The aim is to determine the thickness of a film with (10-10) faces at which the density of states near the Fermi level of Ti4Al2CN (P-3m1) reaches 0.733 states/eV per atom to within 0.005 states/eV per atom. The question is addressed through calculations with PBE in VASP. Runs were possible at 5.3, 7.9, 10.5 and 13.1 Å only, and the discussion below is confined to these settings.

As a starting point, the calculation at 7.9 Å gives 0.747 states/eV per atom.

The value lies above the target. To establish the direction of the dependence, the calculation is repeated at 10.5 Å, where the result is 0.735 states/eV per atom.

With this result, the target of 0.733 states/eV per atom is met within the tolerance, and the search concludes after two runs.